Our question is at what strain along [010] under uniaxial stress the minimum direct gap of NbAlO4 (C2/m) reaches 6.548 eV, allowing a tolerance of 0.010 eV. To answer it, we run calculations with PBE0@PBE in GPAW. Before these calculations, the crystal structures had already been relaxed with a different method, r2SCAN. Only -1.6, -0.8, 0, +0.8 and +1.6 % are available as settings for the runs, and any answer must be chosen from among them.

The first run is made at −1.6 % and gives a value of 6.572 eV.

Since the first run sat at the edge of the available settings and its value was too high, all remaining candidates lie on one side. Of these, 0 % comes next, and it gives 6.497 eV.

From a linear estimate based on the latest two runs, the target should be reached at about −1.09 %. We choose −0.8 % as the nearest setting and obtain 6.523 eV.

No setting hits the target 6.548 eV within the tolerance. It lies between the results for −1.6 % and −0.8 %, two neighbouring settings, and −1.6 % is the nearer of them, with 6.572 eV. A straight line between those two results would meet the target at about −1.21 %.